In this exercise we ask at which strain along [1-100] under uniaxial stress the density of HfS2 (CdI2 type) reaches 6.15 g/cm³, within 0.01 g/cm³. We answer it with MACE-MPA-0+D3(BJ) calculations in MACE 0.3.16. For this exercise, a calculation can be done at 0, +1, +2 and +3 %, but not in between or beyond these values.

We start at 0 %. The result is 6.22 g/cm³. So far the result is too high. Here it helps that stretching a crystal usually lowers its density. Following that, we move to +1 %, which gives 6.18 g/cm³. A linear estimate from the last two runs puts the target at roughly +1.7 %. The nearest setting we can use is +2 %, which gives 6.15 g/cm³. This meets the target of 6.15 g/cm³ within the tolerance, which took three runs in all.

For reference, here are all the runs from this exercise, in the order they were carried out.

| strain (%) | density (g/cm³) |
|---|---|
| 0 | 6.22 |
| 1 | 6.18 |
| 2 | 6.15 |